Sought: the share of Ba replaced by Pb that gives BaTe (rock salt) an effective electron mass of 0.164 mₑ, within 0.007 mₑ. All runs were made with PBEsol in Quantum ESPRESSO. No settings other than 0, 25, 50, 75 and 100 % were considered in the calculations.

At 0 %, the first run yields 0.347 mₑ. The extreme setting used first gave too high a value. Consequently, only the settings on one side were left to be tried, and the run with 50 % followed, yielding 0.142 mₑ.

The target is enclosed by the runs at 0 % and 50 %. The intermediate setting 25 % is therefore used, and 0.160 mₑ is obtained. The target 0.164 mₑ is thereby reached within the tolerance, and no further runs were made.